Finding a crystal with a chosen ionisation energy among films with (010) faces that contain phosphorus

Among 9 films with (010) faces that contain phosphorus, one with an ionisation energy of 5.32 eV is sought. The tolerance is 0.03 eV. Calculations run one by one with VASP 6.6.1 and PBEsol. Relaxation of the structures was done separately, with PBE.

Earlier calculations give the band gap of each candidate. The table lists these values.

| candidate | crystal structure | film | band gap (eV) |
|---|---|---|---|
| P2Te3(010) | Pnma | 5.8 Å | 0.31 |
| Al5SbAs3P(010) | Imm2 | 4.1 Å | 1.34 |
| AlIn3P4(010) | Cm | 10.3 Å | 1.09 |
| Al4SbAsP2(010) | Cm | 4.1 Å | 1.92 |
| Si2P2O(010) | Cmc2_1 | 12.7 Å | 0.98 |
| Al2AsP(010) | Cm | 9.9 Å | 0.85 |
| MgSiP2(010) | Pna2_1 | 12.1 Å | 1.64 |
| BaPSe3(010) | P2_1/c | 8.1 Å | 0.15 |
| In4SbAsP2(010) | Cm | 10.9 Å | 0.68 |

This search draws on earlier results for films with (010) faces that contain phosphorus. In those, the ionisation energy was mostly higher when the band gap was larger. The next candidate is chosen accordingly.

Candidate one is P2Te3(010). The calculated value is 4.81 eV.

The value is too low. The search moves to a larger band gap. For AlIn3P4(010), with 1.09 eV, the result is 5.34 eV.

This crystal meets the target of 5.32 eV. The search ends here.